We want to know at what biaxial strain in the (001) plane the volume per atom of HfGeO4 (Cmmm) comes to 11.669 Å³, give or take 0.030 Å³. To find out, we run rMS-RPBEl in VASP 6.6.1. Runs can only be done at the following settings: 0, +1, +2 and +3 %.

Starting at 0 %, we obtain 11.152 Å³. It helps to remember that stretching a crystal usually gives it more volume. Our value is too low, so +2 % is the next setting on the right side, and it gives 11.482 Å³. From the last two runs, a linear estimate puts the target at roughly +3.1 %. We run at +3 %, as close as we can get, and obtain 11.653 Å³. That falls within the tolerance, so the search is finished.